In this example we search among 13 crystals of space group P4/mmm that contain cobalt. The goal is a formation energy of -0.57 eV/atom, within 0.02 eV/atom. We run SevenNet-l3i5 calculations in SevenNet, one candidate after another.

For each candidate, the volume per atom has been calculated before. These values are collected below.

| candidate | volume per atom (Å³) |
|---|---|
| CoNi | 10.85 |
| V2MnCo | 11.97 |
| Co2Ni5Pt | 11.48 |
| Co2NiRuSi8 | 13.46 |
| Co2NiCu3 | 11.39 |
| Al4GaCo5 | 11.70 |
| TiCo2RuSi8 | 14.36 |
| MnCoNi6 | 11.07 |
| TaCo2Rh | 13.09 |
| FeCo2Ni | 10.33 |
| HfCoPt6 | 15.63 |
| Al2CoRh | 12.70 |
| Ti2MnCo | 13.17 |

We can use earlier results for crystals of space group P4/mmm that contain cobalt. In these, a larger volume per atom usually comes with a lower formation energy. So the volume per atom helps us choose.

Our first choice is TaCo2Rh. For it we obtain -0.34 eV/atom.

The value lies above the target. The next candidate should have a larger volume per atom. TiCo2RuSi8 has 14.36 Å³, and it gives -0.39 eV/atom.

This result is too high. So we pick a crystal with a larger volume per atom. We choose HfCoPt6, whose volume per atom is 15.63 Å³. It gives -0.59 eV/atom.

This is the crystal we were looking for. The search stops here.